Among 10 crystals that contain phosphorus, one is to be found whose minimum direct gap equals 2.28 eV within a tolerance of 0.05 eV. The candidates are calculated one after another, with HISS in the unnamed plane-wave code. The crystal structures had been relaxed with r2SCAN before these calculations were made. For all candidates, the mean atomic mass is known in advance. The values are as follows.

<table>
<tr><th>candidate</th><th>mean atomic mass (u)</th></tr>
<tr><td>ZnP2 (Pna2_1)</td><td>42</td></tr>
<tr><td>Al3SbAsP (P3m1)</td><td>51</td></tr>
<tr><td>MgCdSi2P4 (I-4)</td><td>40</td></tr>
<tr><td>Li3PS4 (I-42m)</td><td>23</td></tr>
<tr><td>Al2GaInP4 (P3m1)</td><td>45</td></tr>
<tr><td>In2CuPSe2 (I-4m2)</td><td>80</td></tr>
<tr><td>BeAl2SiP4 (I-42m)</td><td>27</td></tr>
<tr><td>Al6SbAs3P2 (P3m1)</td><td>48</td></tr>
<tr><td>AlIn2P3 (P3m1)</td><td>58</td></tr>
<tr><td>CdSiP2 (I-42d)</td><td>51</td></tr>
</table>

For crystals that contain phosphorus, earlier results indicate that the minimum direct gap is mostly smaller where the mean atomic mass is higher. This trend is used in choosing the next candidate.

The search is begun with BeAl2SiP4, for which 2.35 eV is obtained.

As the result is too high, MgCdSi2P4 is taken next, its mean atomic mass of 40 u being higher. The calculation gives 2.39 eV.

For MgCdSi2P4, the value departs from the target instead of approaching it, which shows that the mean atomic mass is not the only factor. The search goes on. A value above the target calls for a crystal with a higher mean atomic mass. The choice falls on Al2GaInP4 (45 u), which yields 2.33 eV.

This crystal meets the target within the tolerance, and no further candidates are examined after three runs.